For SnPbF4 (C222_1), we look for the biaxial strain in the (010) plane at which the minimum direct gap equals 4.210 eV within a tolerance of 0.008 eV. The answer is found by running HSE06@PBE calculations in GPAW at several settings. Structural relaxation was done in a separate, earlier step with r2SCAN, and the values here were computed on the resulting structures. The settings available for runs are -2, -1, 0, +1 and +2 %, and each run uses exactly one of them.

The search begins at 0 %, where the result is 4.125 eV. The result is too low, but one run cannot show which way the setting should change, so the next calculation is done at +1 %. It gives 4.170 eV. A straight line through the last two runs reaches the target at about +1.9 %. The nearest available setting is +2 %, and the run there gives 4.215 eV. This is within the tolerance of the target, so the search ended here after three runs.